Target: a Young's modulus of 186.8 GPa, within 10.0 GPa, among 13 crystals that contain yttrium. Calculations are PET-MAD-S 1.6 in UPET 0.3.1, one candidate per run. From earlier calculations I already have the mean nearest-neighbour distance of each candidate:

```
candidate	structure	mean nearest-neighbour distance (Å)
YZn	CsCl type	3.090
Y4AlN5	R-3m	2.358
Y3Sc2InN6	P3m1	2.351
YNbCu2Si4	P4mm	2.522
YSc8GaN10	P2/m	2.224
Y2Sc5InN8	P4/mmm	2.281
Y4P2S3	P-43m	2.674
YNbSi2	Pmn2_1	2.577
YMgScOs	F-43m	2.980
LaYMgOs	F-43m	3.125
YCu	CsCl type	3.000
LaYPt4Ge4	P4mm	2.647
LuYCl6	Fm-3m	2.596
```

For crystals that contain yttrium, earlier results suggest that when the mean nearest-neighbour distance is larger, the Young's modulus is mostly lower. That guides my next pick.

1. First run: LaYMgOs, with a Young's modulus of 54.7 GPa.
2. Too low. I moved to Y4P2S3, whose mean nearest-neighbour distance is smaller (2.674 Å), and got 34.7 GPa.
3. I expected Y4P2S3 to come closer, but it moved away. The mean nearest-neighbour distance does not tell the whole story. To bring the value up I chose YSc8GaN10, whose mean nearest-neighbour distance of 2.224 Å is smaller. Its result is 346.9 GPa.
4. The last two results point, along a straight line, to a mean nearest-neighbour distance near 2.455 Å. I ran YNbCu2Si4, whose mean nearest-neighbour distance is 2.522 Å, and got 192.9 GPa.

Good enough: this crystal meets the target, and it took four runs.